We seek the biaxial strain in the (100) plane at which BaSrF4 (P4/mmm) has a static permittivity of 9.24, within 0.09. The answer comes from PBE calculations in Quantum ESPRESSO. Only the settings -1, 0, +1 and +2 % are available for runs.

At 0 %, the first run yields 8.61. This value is too low. With only one run, the direction is open. A second run at +2 % gives 9.44. The runs at 0 % and +2 % bracket the target. So we try +1 %, which lies between them. The result is 8.97. The search stops here with no match. The results for +1 % and +2 % enclose the target of 9.24, but neither is close enough. Of the two, +2 % is closer, with 9.44. A linear estimate puts the target at about +1.6 %.